Here 9 crystals of three elements are screened for a maximum instantaneous d-shell moment of 2.718 μB, within 0.080 μB. The maximum instantaneous d-shell moment of each candidate is computed separately with PBEsol+DMFT in w2dynamics. Before these calculations, all structures were relaxed with PBEsol. DMFT describes the paramagnet at 600 K. The candidates are listed below together with their maximum lasting d-shell moment. Each value is taken from earlier calculations.

\begin{tabular}{lrr}
\hline
candidate & structure & max. lasting moment of a d shell (μB) \\
\hline
MnAu2Sn & Heusler & 3.79 \\
Cr2NiS4 & C2/m & 2.62 \\
BaCu3O4 & Cmmm & 0.44 \\
MnFeB & P4/nbm & 0.72 \\
NiCN2 & Cmcm & 1.70 \\
MgNi5Te6 & P-31m & 0.17 \\
Sc2AlCo & P4/mmm & 0.44 \\
CsNbS3 & Amm2 & 0.06 \\
Fe2Ni3Pd3 & Pm & 2.52 \\
\hline
\end{tabular}

The choice of candidates rests on earlier results for crystals of three elements. In these, the maximum instantaneous d-shell moment is mostly larger where the maximum lasting d-shell moment is larger.

Beginning with CsNbS3, the calculated maximum instantaneous d-shell moment is 1.653 μB. Being below the target, this calls for a candidate with a larger maximum lasting d-shell moment. MnFeB, at 0.72 μB, gives 1.993 μB. Line through the last two results: maximum lasting d-shell moment ≈ 2.13 μB. Nearest candidate left is Fe2Ni3Pd3 at 2.52 μB. It gives 2.771 μB. The result meets the target of 2.718 μB within the tolerance. This crystal is the one sought, and the search ends after three runs.